Matching a required band gap within crystals that contain gallium

There are 9 crystals that contain gallium to choose from, and the goal is a band gap of 1.804 eV within 0.050 eV. Candidates are calculated in turn with HSEsol in VASP. These runs start from structures that had already been relaxed with PBE+D3(BJ).

Every candidate has a known mean atomic mass, shown in the following table.

```
candidate	structure	mean atomic mass (u)
Ga3InSe2S2	P3m1	68.3
GaInS2	P6_3mc	62.2
GaInSe2	P6_3mc	85.6
GaInSe2	P-6m2	85.6
GaInTe2	P6_3mc	109.9
GaInTe2	R3m	109.9
GaSe	P-6m2	74.3
TaGaSe2S2	Pm	78.8
Ga4TeSe2S	P3m1	74.6
```

For crystals that contain gallium, earlier results link a higher mean atomic mass to a smaller band gap in most cases. This is used to pick the next candidate. Starting with GaInSe2 (P-6m2), the calculated band gap is 1.057 eV. Since the value falls short, a candidate with a lower mean atomic mass comes next. That is GaInS2 (62.2 u), which gives 1.807 eV. The value is acceptably close to 1.804 eV, which makes this crystal the answer.